Among 12 crystals that contain tin, the search looks for a volume per atom of 24.870 Å³, within 0.700 Å³. Each candidate receives its own calculation with MACE-MPA-0 in MACE. For every candidate, the mean atomic mass is already known and appears in the table.

| candidate | mean atomic mass (u) |
|---|---|
| HfSnO4 (I4_1/amd) | 60.2 |
| Ca2SnSb (Amm2) | 80.2 |
| KSrSnBiO6 (F-43m) | 55.0 |
| Hf2CoAuSn2 (R3m) | 141.7 |
| Si4Ge3Sn3 (Imm2) | 68.6 |
| HfGe2SnO6 (P4/mmm) | 53.8 |
| SrSnPb2 (P4/mmm) | 155.2 |
| SnPb4Te3S2 (R-3m) | 139.4 |
| Ge4Sn (C2/m) | 81.8 |
| SnPbSeO2 (I4mm) | 87.4 |
| Si4Sn5C7 (P3m1) | 49.4 |
| Si9Sn (I-4m2) | 37.1 |

In earlier results for crystals that contain tin, the volume per atom is mostly larger when the mean atomic mass is higher. The candidates are chosen with this in mind. SnPb4Te3S2 comes first and gives 31.452 Å³. The value is too high, so Ge4Sn, with a lower mean atomic mass of 81.8 u, comes next and gives 25.592 Å³. A straight line through the last two results reaches the target at a mean atomic mass near 74.7 u. Nearest among those left is Ca2SnSb (80.2 u), with a result of 30.032 Å³. The step to Ca2SnSb goes the wrong way despite the rule of thumb. The mean atomic mass guides the search only roughly. Since the value lies above the target, the search picks HfGe2SnO6, whose mean atomic mass of 53.8 u is lower. It gives 13.581 Å³. A straight line through the last two results puts the target at a mean atomic mass of about 71.9 u. Among the remaining candidates, Si4Ge3Sn3 comes nearest (68.6 u) and gives 25.211 Å³. This crystal meets the target of 24.870 Å³, so no further candidate follows.